**Finding the pressure for a target lattice parameter c in Sr2ZrTiO6 (P4/mmm)**

We look for the pressure at which Sr2ZrTiO6 (P4/mmm) has a lattice parameter c of 4.0258 Å. A deviation of up to 0.0060 Å is accepted. The calculations use rigid-ion Morse in LAMMPS. The only settings that can be computed are 0, 5, 10 and 15 GPa.

A first calculation at 0 GPa yields 4.1043 Å. At this point the value is too high. The relevant fact is that pressure usually shortens the lattice parameters. This points to 5 GPa as the next setting. The run gives 4.0680 Å. A linear estimate from the last two runs puts the target near 10.8 GPa. The closest setting that can be used is 10 GPa. The run there gives 4.0362 Å. The value moved toward the target without reaching it. The search continues in the same direction at 15 GPa. It yields 4.0080 Å. The search ends without a match. The target 4.0258 Å falls between the results of the neighbouring settings 10 GPa and 15 GPa. Neither lies within the tolerance. The best of the two is 10 GPa, at 4.0362 Å. Interpolating linearly, the target would be reached near 11.8 GPa.